Which biaxial strain in the (010) plane gives Si2GeC (Cm) the wanted density

Calculations with PBEsol in CP2K serve to determine the biaxial strain in the (010) plane at which Si2GeC (Cm) reaches a density of 3.87 g/cm³, within 0.01 g/cm³. The accessible settings are limited to -2, -1, 0, +1 and +2 %, and no intermediate values can be run.

Starting at 0 %, the result is 3.84 g/cm³. It is known that stretching a crystal usually lowers its density. With the current value too low, the search moves to -2 %, and the run returns 3.91 g/cm³.

Next, a linear estimate through the last two runs gives about -0.9 %, so the run is made at -1 %, the nearest available. It gives 3.87 g/cm³. The search is complete, since this value is within the tolerance.